### Which of the crystals of space group P3m1 that contain oxygen has the minimum direct gap we want

Here we have 9 crystals of space group P3m1 that contain oxygen, and we want the one whose minimum direct gap is 6.168 eV, give or take 0.100 eV. The minimum direct gap of each candidate gets calculated with HSE06 in VASP, one after the other. Before any of these calculations, the crystal structures had been relaxed with PBEsol, which is another method.

The table gives the mean atomic mass for all the candidates, known beforehand.

| candidate | mean atomic mass (u) |
|---|---|
| ScAlO3 | 24.0 |
| LaYAl2O6 | 37.8 |
| MgCdSnO3 | 50.6 |
| LaScO3 | 46.4 |
| TiSi3O8 | 21.7 |
| LaYGa2O6 | 46.3 |
| ScInO3 | 41.6 |
| Mg4TiSiO8 | 21.5 |
| LaYIn2O6 | 55.3 |

Earlier results for crystals of space group P3m1 that contain oxygen show that those with a higher mean atomic mass mostly have a smaller minimum direct gap, so we use that to choose.

The first candidate is LaYGa2O6, and it gives 2.675 eV. The result lies below the target. The next candidate therefore has a lower mean atomic mass, namely Mg4TiSiO8 at 21.5 u, and gives 6.312 eV. From a straight line through the last two results, we'd want a mean atomic mass around 22.5 u. That points to TiSi3O8 (21.7 u), with a result of 6.175 eV. So the search is over, since this crystal is the one being looked for.